Pressure as a control on the isotopically pure lattice thermal conductivity at 300 K of AlAs (zinc blende)

Goal: an isotopically pure lattice thermal conductivity at 300 K of 73.68 W/(m K) for AlAs (zinc blende), within 0.05 W/(m K), by choice of pressure. The runs are done with PBEsol in GPAW 26.7.0. The choice of settings is limited to 0, 0.5, 1, 1.5 and 2 GPa.

The first run, at 0 GPa, gives 72.75 W/(m K). The first result, taken at an end of the range, was too low. This leaves only one direction open. Running with 0.5 GPa gives 73.34 W/(m K). From the last two runs, a linear estimate gives roughly 0.79 GPa. The nearest setting is 1 GPa, with a result of 73.48 W/(m K).

The last two runs define a line that meets the target near 1.71 GPa. Running at 1.5 GPa, the nearest setting, gives 73.50 W/(m K). Still on the same side of the target, we go on to 2 GPa. This gives 73.65 W/(m K). The value is close enough to the target, so the search ends after five runs.